## Selecting among crystals of space group Cmcm by formation energy

The task is to find, among 13 crystals of space group Cmcm, a crystal whose formation energy is -2.1635 eV/atom within 0.0900 eV/atom. Each candidate is calculated in turn with r2SCAN, using VASP. The following table gives the known mean atomic mass for every candidate.

<table>
<tr><th>candidate</th><th>mean atomic mass (u)</th></tr>
<tr><td>BiPO4</td><td>51</td></tr>
<tr><td>AlRe3</td><td>146</td></tr>
<tr><td>HfCo2SiGe</td><td>79</td></tr>
<tr><td>CdSO4</td><td>35</td></tr>
<tr><td>VNiO3</td><td>32</td></tr>
<tr><td>CsPbI3</td><td>144</td></tr>
<tr><td>GaRe3</td><td>157</td></tr>
<tr><td>ZrSi</td><td>60</td></tr>
<tr><td>MgSO4</td><td>20</td></tr>
<tr><td>SrSi</td><td>58</td></tr>
<tr><td>LaGa2Co</td><td>84</td></tr>
<tr><td>MgBi2</td><td>147</td></tr>
<tr><td>BaZr2PbO6</td><td>62</td></tr>
</table>

Earlier results hold a useful trend for crystals of space group Cmcm. Their formation energies mostly rise with their mean atomic masses, so a higher mean atomic mass points to a higher formation energy, and this guides the choice.

1. The calculation for CdSO4, the first candidate, gives -1.5642 eV/atom.
2. Too high, so we move to a lower mean atomic mass. For MgSO4, with 20 u, the result is -2.1531 eV/atom.

The match is within the tolerance, so the search over crystals is complete.